### Finding a crystal with a set minimum direct gap among crystals of four elements

Using GLLB-SC in GPAW 26.7.0, I calculate the minimum direct gap of one candidate at a time, looking among 11 crystals of four elements for a value of 3.944 eV within 0.090 eV. Structures had been relaxed with PBEsol prior to these runs.

The mean atomic mass is already known for each candidate, as listed below.

```
candidate	structure	mean atomic mass (u)
YScAlN3	Imm2	34
Cs2AgAsBr6	Fm-3m	93
Al2GaInN4	P4/mmm	37
Mg3CdSe3S	R3m	57
Cs2AgBiCl6	Fm-3m	80
Si4GeSnN8	Pm	30
NaZnHBr2	Pmmm	50
MgZnTeSe	P3m1	74
AlGaCdTe4	I-4	103
BaZnCl2F2	R-3m	52
ZnPb5SeS5	P2	112
```

Within crystals of four elements, earlier results link a higher mean atomic mass to a smaller minimum direct gap in most cases. I let this steer the search.

I start with MgZnTeSe, which gives 2.906 eV. The result is below the target. Next is BaZnCl2F2, whose mean atomic mass is lower at 52 u. It gives 7.041 eV. Above the target, so the next candidate should have a higher mean atomic mass. Mg3CdSe3S, at 57 u, gives 3.944 eV. This is the crystal I was looking for, so the search ends here.